Selecting one of the films with (11-20) faces that contain antimony by its surface energy

Calculations with PBE in VASP search 13 films with (11-20) faces that contain antimony for a surface energy of 0.34 J/m², within 0.02 J/m². One candidate is calculated at a time.

The following table shows the mean nearest-neighbour distance for each candidate, taken from earlier calculations.

| candidate | crystal structure | film | mean nearest-neighbour distance (Å) |
|---|---|---|---|
| K2Sn2SbAs(11-20) | P3m1 | 4.3 Å | 2.930 |
| Ga5SbAs4(11-20) | R3m | 8.3 Å | 2.495 |
| Al4GaSb2As3(11-20) | R3m | 8.4 Å | 2.510 |
| GaAlSb2(11-20) | P3m1 | 11.0 Å | 2.673 |
| Al2InSb2As(11-20) | P3m1 | 4.4 Å | 2.583 |
| TlSbTe2(11-20) | R-3m | 4.5 Å | 2.953 |
| Al3SbAs2(11-20) | P3m1 | 6.3 Å | 2.505 |
| Al2GaSbAs2(11-20) | P3m1 | 6.3 Å | 2.513 |
| WMoSb2(11-20) | P-6m2 | 3.6 Å | 2.778 |
| Li2TaSbO6(11-20) | R-3 | 5.2 Å | 1.923 |
| Al4Bi2SbP(11-20) | P3m1 | 8.7 Å | 2.586 |
| Mg2Sb3(11-20) | P-3m1 | 9.6 Å | 2.870 |
| PtSb(11-20) | NiAs type | 8.5 Å | 2.691 |

Among films with (11-20) faces that contain antimony, a larger mean nearest-neighbour distance mostly goes with a lower surface energy, according to earlier results. The search made use of this.

The first candidate is TlSbTe2(11-20). Its surface energy is 0.14 J/m².

The value is too low. The search moves to a smaller mean nearest-neighbour distance. WMoSb2(11-20), with 2.778 Å, gives 1.39 J/m².

A linear estimate from the last two results gives a mean nearest-neighbour distance of about 2.925 Å. The closest remaining crystal is K2Sn2SbAs(11-20), at 2.930 Å. Its result is 0.29 J/m².

A straight line through the last two results puts the target at a mean nearest-neighbour distance of about 2.923 Å. Of the remaining candidates, Mg2Sb3(11-20) comes nearest, with 2.870 Å. It gives 0.35 J/m².

This crystal is the one sought. The search needed four runs in total.